## Finding a target electron affinity among films that contain oxygen

It is to be determined which of 12 films that contain oxygen reaches an electron affinity of 5.6 eV, with a tolerance of 0.1 eV. The calculations are run one candidate at a time in VASP, with LAK. The calculations were done on structures that had previously been relaxed with PBE. From earlier calculations, the following values of band gap are available for the candidates:

```
candidate        crystal structure                     film  band gap (eV)
CaPbO2(100)                   Pmma                    4.9 Å           2.46
Sn2SO3(010)                      –   12 Å, S at the surface           0.40
HfTiO4(010)                 P2_1/m                    7.3 Å           4.02
LaAlO3(100)                 I4/mcm                   10.8 Å           4.27
SnO2(001)                 I4_1/amd                   20.8 Å           0.42
Ta2O5(010)                    Cmmm                   13.1 Å           1.52
Nb2O5(100)                    C2/m                   19.4 Å           1.90
TaAlO4(110)                   C2/m                    7.2 Å           4.58
Y2Si2SeO6(110)                   –  11 Å, Se at the surface           4.37
Na6HgPb2O6(110)                  –   7 Å, Pb at the surface           1.45
Ag2SO4(001)                   Fddd                    9.2 Å           1.87
SiO2(100)                 P4_12_12                   10.2 Å           2.63
```

Previous calculations on films that contain oxygen mostly show a smaller electron affinity for those with a larger band gap. The search was guided accordingly. The search is started with Na6HgPb2O6(110). Its electron affinity is found to be 3.1 eV. Since the value is too low, a smaller band gap is looked for. Sn2SO3(010) (0.40 eV) is chosen and gives 5.6 eV. This crystal is therefore the one that was sought, and the search ends after two runs.